# Control of uniaxial stress in MgSiN2 (I-42d) by strain along [001] under uniaxial stress

The objective is a uniaxial stress of -1.08 GPa for MgSiN2 (I-42d), to within 0.10 GPa, by adjusting the strain along [001] under uniaxial stress. Each run is a PET-OMAD-S calculation in UPET. Only the following settings can be evaluated: -1.6, -0.8, +0.8 and +1.6 %.

An initial run is made at +1.6 % and gives 1.32 GPa. With the result too high, the next setting is chosen on the side indicated by physics: more stretching needs more tensile stress. The run at -0.8 % returns -0.62 GPa. A linear estimate from the last two runs places the target near -1.37 %. The run is therefore made at -1.6 %, the closest available setting, and gives -1.15 GPa. The result agrees with the target of -1.08 GPa within the tolerance, so no further runs are needed.